Calculations with r2SCAN in VASP are used to find the biaxial strain in the (001) plane at which ZrMoC2 (P4/mmm) has a volume per atom of 11.456 Å³, to within 0.030 Å³. No settings other than -1.5, -0.75, 0, +0.75 and +1.5 % were considered in the runs.

A first run at 0 % gives 11.580 Å³. The result is too high, and stretching a crystal usually gives it more volume. The next setting is therefore −0.75 %, for which 11.442 Å³ is obtained. This result lies within the tolerance, so no further runs are made.